**Search over biaxial strain in the (0001) plane for a prescribed maximum atomic spin moment in MnFeGe (P6_3/mmc)**

The aim is to find the biaxial strain in the (0001) plane at which the maximum atomic spin moment of MnFeGe (P6_3/mmc) equals 3.31 μB to within 0.01 μB. Calculations were performed with LAK in VASP 6.6.1. The structures used in these calculations had previously been relaxed with PBEsol. Within this data set, the setting takes the values -1, -0.5, 0, +0.5 and +1 % only.

At 0 %, the first calculation yields 3.34 μB. As the value is above the target and its dependence on the setting is not yet known, a further run was made at +0.5 %, yielding 3.36 μB.

The value departed further from the target. The next run was therefore made at -1 %, on the other side, and yields 3.28 μB. From a straight line through the previous two runs, the target is expected at about -0.44 %. The next run was therefore made at -0.5 % and gives 3.31 μB. With this result inside the tolerance, the search is complete. It required four runs.

The runs are collected below in the order in which they were made.

```json
[
  {"strain (%)": 0, "max. spin moment of an atom (μB)": 3.34},
  {"strain (%)": 0.5, "max. spin moment of an atom (μB)": 3.36},
  {"strain (%)": -1, "max. spin moment of an atom (μB)": 3.28},
  {"strain (%)": -0.5, "max. spin moment of an atom (μB)": 3.31}
]
```